This section locates the thickness of a hydrogen-capped film with (111) faces at which the calculated ionisation energy of C (diamond) equals 3.68 eV, within 0.03 eV. All runs use r2SCAN in VASP 6.6.1. Only the settings 4.1, 8.2, 12.3 and 16.4 Å are admissible for the calculations.

At 12.3 Å, the initial calculation yields 3.53 eV.

With the result below the target and only one point available, a run at 16.4 Å tests the direction. It returns 3.46 eV.

That step was in the wrong direction. A run on the opposite side, at 8.2 Å, yields 3.69 eV.

This value falls inside the tolerance, which concludes the search.